Search among crystals that contain sodium for a target formation energy

Among 11 crystals that contain sodium, one with a formation energy of -3.04 eV/atom ± 0.10 eV/atom is to be found. PBEsol calculations in VASP 6.6.1 are made for one candidate at a time.

The mean nearest-neighbour distance of each candidate, known from earlier calculations, is listed in the table below.

| candidate | structure | mean nearest-neighbour distance (Å) |
|---|---|---|
| Na3Au | Fm-3m | 3.1294 |
| Rb3NaLi4O4 | Pm | 2.1497 |
| Na6CdSn2 | C2/m | 3.0324 |
| NaAuTe | P6_3/mmc | 2.9160 |
| Na8Tl2Br2Cl7F | Pm | 2.7601 |
| NaCoF3 | Cmcm | 2.0745 |
| NaTlO | P4/nmm | 2.3217 |
| NaZr2GaO6 | P4/mmm | 2.1935 |
| KNaPdH4 | I-4m2 | 1.9386 |
| Na2AlGaF8 | Amm2 | 1.9191 |
| NaLiMg2F6 | Amm2 | 2.0099 |

Among crystals that contain sodium, a larger mean nearest-neighbour distance has mostly been found together with a higher formation energy in earlier results. The choice of the next candidate was guided by this.

NaAuTe is calculated first, and its formation energy comes out as -0.49 eV/atom. The value lies above the target, and a candidate with a smaller mean nearest-neighbour distance is taken: Na2AlGaF8 (1.9191 Å), which gives -3.03 eV/atom. The search is complete at this point. The crystal sought is this one, found after two runs.